Using PBEsol in GPAW, we calculate the lattice parameter b of GaIn5Te3Se3 (single layer) at several values of the share of In replaced by Al until it reaches 11.882 Å, within 0.030 Å. Here the available settings are 0, 20, 60, 80 and 100 %, and results exist for no others.

Starting at 80 %, the result is 11.796 Å. The result falls short of the target, and one run cannot tell us which way to go. A second run at 60 % gives 11.897 Å. This is within the tolerance, so the search ends here after two runs.